Task for TiNbAlRu (F-43m): tune the pressure until the Fermi velocity hits 2.50 ×10⁵ m/s, within 0.01 ×10⁵ m/s. All runs use rev-vdW-DF2 in CP2K. The structures come from an earlier relaxation with PBE, a different method from the one used here. We can run the calculations only at 0, 2.5, 5, 7.5 and 10 GPa.

First run at 0 GPa: 2.45 ×10⁵ m/s. The value from the first run, at an end of the range, is too low. The search therefore continues on the remaining side with 2.5 GPa, and the result is 2.50 ×10⁵ m/s. The result falls within the tolerance, and the search ends.